The task is to find, among 14 crystals of four elements, a crystal with a bulk modulus of 193.0 GPa, within 6.0 GPa. Candidates are calculated one at a time with MACE-MPA-0+D3(BJ) in MACE 0.3.16.

For each candidate, the formation energy from previous calculations is given in the table below.

| candidate | formation energy (eV/atom) |
|---|---|
| ZrHfSeO3 (Pmm2) | -2.926 |
| WMo3TeS7 (P3m1) | -0.862 |
| Ga6SbAsP4 (Cm) | -0.337 |
| TiPtSe2S2 (P2/m) | -0.752 |
| CsLiTa2O6 (Fm-3m) | -2.652 |
| SiGeSn2O8 (P2_1) | -2.093 |
| Hf4Si3GeO16 (P-43m) | -3.001 |
| Al2Ga2Sb3P (Pm) | -0.156 |
| BiSb3Te4Se2 (Cm) | -0.241 |
| Zn3BeCd4S8 (Pm) | -0.757 |
| Sr2ZrHfO6 (C2/m) | -3.568 |
| ZrHfGe2O8 (Cmm2) | -2.685 |
| Al4InSb4P (I-4) | -0.141 |
| Ti4Co4SbAs3 (P-43m) | -0.775 |

Earlier results for crystals of four elements show that a higher formation energy mostly comes with a lower bulk modulus. This trend guides the choice of candidates.

For Al4InSb4P, the first candidate, the bulk modulus comes out as 59.3 GPa. With the result too low, the search turns to a lower formation energy. ZrHfGe2O8, with -2.685 eV/atom, gives 192.6 GPa. The search ends here, since this crystal meets the target within the tolerance.